The aim of this search is to find which of 9 films with (001) faces has an ionisation energy of 4.387 eV, within 0.100 eV. The ionisation energy is calculated for one candidate at a time with PBE in GPAW. All calculations start from structures that had previously been relaxed with LDA. The candidates and their band gaps, as known from earlier calculations, are summarised below.

| candidate | crystal structure | film | band gap (eV) |
|---|---|---|---|
| TiO2(001) | P4_2/mnm | 4.4 Å | 1.381 |
| ZnSnO3(001) | C2/m | 11.6 Å | 1.706 |
| PbS(001) | rock salt | 5.9 Å | 1.658 |
| ZrHfO4(001) | P2_1/c | 10.7 Å | 3.631 |
| FeS2(001) | – | 8 Å, S at the surface | 0.518 |
| MgO(001) | rock salt | 8.3 Å | 3.684 |
| Fe3Se2S4(001) | – | 8 Å, Se at the surface | 0.402 |
| Ta2O5(001) | C2/m | 13.8 Å | 2.187 |
| SiO2(001) | P4_12_12 | 5.1 Å | 3.492 |

Earlier results for films with (001) faces show that those with a larger band gap mostly have a higher ionisation energy, and this guides the choice of candidates.

The search started from ZnSnO3(001), for which the calculated ionisation energy is 7.705 eV.

The result lies above the target. Accordingly, Fe3Se2S4(001) was selected, whose band gap of 0.402 eV is smaller. Its calculation yielded 4.348 eV.

This crystal is therefore the one sought, and the search is concluded after two runs.